### Finding a target minimum direct gap among crystals of three elements

Among 13 crystals of three elements, we look for one whose minimum direct gap equals 5.0 eV, within 0.2 eV, calculating one candidate after another with HSE03 in the unnamed code. The crystal structures come from a prior relaxation with PBEsol. The table below lists the known mean atomic mass for every candidate.

```
candidate  structure  mean atomic mass (u)
In2AsP           R3m                    84
Ce3HfO8         C2/m                    61
Ce3TiO8         C2/m                    50
GeSn3O8        I-42m                    46
InCuSe2        I-42d                    84
Ca2GeO4        P-3m1                    31
Mg3ZnO4        Pm-3m                    25
Sc4InN5         C2/m                    36
SrSnO3      P6_3/mmc                    51
TaAlO4        Cmc2_1                    45
MgCd4O5           Cm                    55
ZrHf3O8         Pmm2                    63
LiHO             R3m                     8
```

The choice follows a trend in earlier results for crystals of three elements: where the mean atomic mass is higher, the minimum direct gap is mostly smaller.

For the first candidate, In2AsP, the calculation yields a minimum direct gap of 0.7 eV. This is too low, so the next candidate has a lower mean atomic mass: Sc4InN5, at 36 u. It gives 2.2 eV. Since the value is too low, the next choice is LiHO, with a lower mean atomic mass of 8 u. The calculation returns 6.4 eV. From a straight line through the two latest points, the target lies at a mean atomic mass of about 17 u. Among the rest, Mg3ZnO4 with 25 u is closest. It returns 5.0 eV. This meets the target of 5.0 eV, and the search stops after four runs.